Search for a target maximum zone-centre phonon frequency without LO shift among crystals of space group R3m that contain phosphorus

From a set of 11 crystals of space group R3m that contain phosphorus, a crystal with a maximum zone-centre phonon frequency without LO shift of 340.5 cm⁻¹, within 10.0 cm⁻¹, is to be found. For this, SevenNet-0 calculations in SevenNet 0.13.0 are carried out on one candidate after another.

Values of the mean nearest-neighbour distance from earlier calculations are available for all candidates and are collected below.

```
candidate,mean nearest-neighbour distance (Å)
GaBP2,2.0584
Ga7Sb2P5,2.4033
Li2Cd2PN,2.3621
Ga2In5As6P,2.5796
Al3In5P8,2.4659
HgRuBiP,2.6041
In5SbAs2P2,2.6375
ZnGeAsP,2.4097
Ga3InSb2P2,2.4962
In7As6P,2.6518
Ca3BiPO8,1.8945
```

In earlier results for crystals of space group R3m that contain phosphorus, the mean nearest-neighbour distances and maximum zone-centre phonon frequencies without LO shift mostly move in opposite directions: a larger mean nearest-neighbour distance goes with a lower maximum zone-centre phonon frequency without LO shift. The search draws on this.

Beginning with Al3In5P8, the calculation yields a maximum zone-centre phonon frequency without LO shift of 412.6 cm⁻¹. To bring the result down, a candidate with a larger mean nearest-neighbour distance is needed. The next calculation is for HgRuBiP, with a mean nearest-neighbour distance of 2.6041 Å, and gives 302.6 cm⁻¹. Joining the last two results by a straight line places the target near a mean nearest-neighbour distance of 2.5565 Å. Among the candidates left, Ga2In5As6P (2.5796 Å) is the closest, and its calculation yields 297.1 cm⁻¹. The value for Ga2In5As6P lies further from the target than before, although the rule of thumb suggested otherwise. Factors other than the mean nearest-neighbour distance therefore play a role. The search is continued. Since the value falls short of the target, the next candidate should have a smaller mean nearest-neighbour distance. The calculation for Ga3InSb2P2, whose mean nearest-neighbour distance is 2.4962 Å, gives 344.3 cm⁻¹. This crystal is therefore the one sought, and the search ends here.